We wanted to find the biaxial strain in the (001) plane at which LaTiSi2 (Pmn2_1) had a volume per atom of 19.635 Å³, give or take 0.030 Å³. For that we ran PBEsol in CP2K. Only the settings -0.5, 0, +0.5 and +1 % are admissible for the calculations.

At 0 %, the starting point, the calculation gave 19.586 Å³.
Since stretching a crystal usually gives it more volume, and our value was too low, we went to +1 % next. It came out at 19.856 Å³.
The target lay between the results at 0 % and +1 %, so the next run was at +0.5 %, between the two. It gave 19.721 Å³.
No available setting gave a result within the tolerance of the target. The two neighbours 0 % and +0.5 % straddled 19.635 Å³, and 0 % was the closer of them, with 19.586 Å³. A straight line through both results crossed the target near +0.18 %.